# Formation energy across crystals that contain sodium: locating a target value

Among 12 crystals that contain sodium, we seek one whose formation energy is -1.04 eV/atom within 0.09 eV/atom, calculating candidates one by one with PBEsol in VASP. Earlier calculations give the volume per atom of each candidate, listed in the table below.

```
candidate     structure  volume per atom (Å³)
CsNaMnH6          F-43m                  15.8
Na4BN2Cl         P4/mmm                  25.8
NaAu2       cubic Laves                  19.8
NaAg2BiTe4        I-42m                  35.2
Na2ZnSiO4        C222_1                  12.8
Na2PdBr3Cl         Amm2                  26.4
Na6Li2HfO6           P1                  12.1
BaNaCeAsO6        F-43m                  13.4
NaBr2Cl          P4/mmm                  31.5
Na2MnN2           P-3m1                  13.4
NaLiZnS2          I-4m2                  18.3
NaTi2O4            Pnma                  10.4
```

Among crystals that contain sodium, a larger volume per atom mostly goes with a higher formation energy, according to earlier results. The search uses this trend to pick the next candidate.

First, Na2ZnSiO4 is calculated, giving a formation energy of -2.19 eV/atom. The value is too low, which points to a larger volume per atom. The next candidate, NaAu2 at 19.8 Å³, gives -0.32 eV/atom. Joining the last two points by a straight line gives about 17.1 Å³ as the volume per atom for the target. Among those left, NaLiZnS2 at 18.3 Å³ is nearest, with a result of -1.03 eV/atom. This is the crystal sought, and the search ends.